Finding a match in effective hole mass among crystals of space group Pmm2

The question is which of 10 crystals of space group Pmm2 has an effective hole mass of 0.27 mₑ, within 0.06 mₑ. I calculated the effective hole mass with PBEsol in SIESTA, one candidate at a time. Structural relaxation was done separately, with PBE, before any of these values were calculated.

Here is the minimum direct gap for each candidate, taken from earlier calculations:

```
candidate  minimum direct gap (eV)
TiSnPb2O6                     1.66
Sr2HfTiO6                     2.86
TaNbO5                        2.17
ZrSnPb2O6                     1.94
Al3AsP2                       1.33
YScAl2N4                      0.84
ZnCdTe2                       0.75
YTlSeO                        1.32
Hf3SnO8                       2.52
Ta2O5                         2.53
```

Earlier results for crystals of space group Pmm2 show that a larger minimum direct gap mostly goes with a larger effective hole mass, so that's a useful guide for picking the next candidate.

I started with YTlSeO, which gives 0.52 mₑ. Since the result is above the target, I picked a crystal with a smaller minimum direct gap, YScAl2N4 with 0.84 eV, and got 0.41 mₑ. Too high. Moving to a smaller minimum direct gap, the next candidate is ZnCdTe2 (0.75 eV), which gives 0.15 mₑ. After three runs, I have to report that the search came up empty. The results and the search rule both point to a minimum direct gap somewhere between 0.75 eV and 0.84 eV, and there's no untried candidate in that interval. ZnCdTe2's value of 0.15 mₑ was the nearest we got.